I am looking for a crystal among 8 crystals of space group Amm2 whose effective electron mass is 0.166 mₑ, give or take 0.010 mₑ. Each candidate is calculated separately with r2SCAN+D3(BJ) in the unnamed plane-wave code.

Earlier calculations give the minimum direct gap for each candidate, as follows.

| candidate | minimum direct gap (eV) |
|---|---|
| B3PN2 | 1.2 |
| Ag5PS4I2 | 1.8 |
| AlB5P3N3 | 0.8 |
| Al3PN2 | 1.1 |
| NaYZr2O6 | 4.5 |
| B2PN | 1.4 |
| GaB5P3N3 | 0.8 |
| InB5P3N3 | 0.7 |

My choice follows a trend from earlier results for crystals of space group Amm2: a larger minimum direct gap mostly means a larger effective electron mass. Starting with B2PN, I obtain an effective electron mass of 0.471 mₑ. Since the result is above the target, I picked a crystal with a smaller minimum direct gap: InB5P3N3, at 0.7 eV. It gives 0.167 mₑ. This is the crystal I was looking for, so the search ends here.